The aim is to identify, from 11 crystals that contain silicon, a crystal whose effective hole mass equals 2.4 mₑ with a tolerance of 0.1 mₑ. Candidates are calculated one after another with PBE+D3 in CP2K 2026.2.

The minimum direct gap of each candidate, known from earlier calculations, is listed below.

| candidate | structure | minimum direct gap (eV) |
|---|---|---|
| Si3CO8 | C2 | 6.257 |
| Si5SnC6 | P3m1 | 2.478 |
| Si7SnC8 | P3m1 | 2.627 |
| SiGeO4 | Cmmm | 2.531 |
| Mg4SiSnO8 | F-43m | 3.134 |
| SiS2 | C2 | 2.241 |
| SiO2 | Fddd | 6.838 |
| Si2GeSnO8 | P3 | 3.312 |
| SiSnSe4 | P2 | 0.917 |
| SiSnC2 | P6_3mc | 2.984 |
| Li2HgSiTe4 | I-42m | 0.832 |

Previous results for crystals that contain silicon reveal a positive correlation: those with a larger minimum direct gap mostly exhibit a larger effective hole mass. This informs the order of evaluation.

The initial calculation, for SiS2, returns an effective hole mass of 1.3 mₑ.

The result is below the target, so Si2GeSnO8, with a larger minimum direct gap of 3.312 eV, is calculated next and gives 2.3 mₑ.

Agreement with 2.4 mₑ is achieved within the tolerance, identifying this crystal as the one sought.